The goal is a mean nearest-neighbour distance of 1.909 Å for AlN (wurtzite), give or take 0.002 Å. The question is what biaxial strain in the (0001) plane gets there. We use PBEsol calculations in GPAW to find out. Runs were possible at a fixed set of settings only. These were -1.2, 0, +1.2 and +2.4 %.

A first calculation at 0 % gives 1.896 Å. The current value is too low. Here the physics helps, since stretching a crystal usually moves its atoms apart. The next setting is therefore +1.2 %. It gives 1.910 Å. The target is reached, and the search ends after two runs.